The biaxial strain in the (0001) plane at which the mean nearest-neighbour distance of Si3N4 (P6_3/m) reaches 1.7375 Å, within 0.0020 Å, is sought. It is determined by calculations with LDA in VASP. Calculations are available only at the settings -2.4, -1.2, 0, +1.2 and +2.4 %.

At 0 %, a value of 1.7281 Å is obtained.

A value that is too low has been obtained up to this point. Given that stretching a crystal usually moves its atoms apart, the next run is made at +1.2 %. The result is 1.7381 Å.

The target of 1.7375 Å is thus reached within the tolerance, and the search ends here.